The question is at what biaxial strain in the (100) plane the volume per atom of In8AsN7 (Cm) reaches 17.84 Å³, to within 0.03 Å³. It is answered by calculations with PBE in the unnamed code. Worth bearing in mind that runs are limited to -1, 0, +1 and +2 %.

Starting at 0 %, the result is 17.42 Å³. Because stretching a crystal usually gives it more volume, and the current value is too low, +2 % is the setting to try next. It gives 17.85 Å³.

This meets the target of 17.84 Å³ to within the tolerance, and the search ends. Between the runs, an interpolation puts the exact value of 17.84 Å³ at about +1.95 %.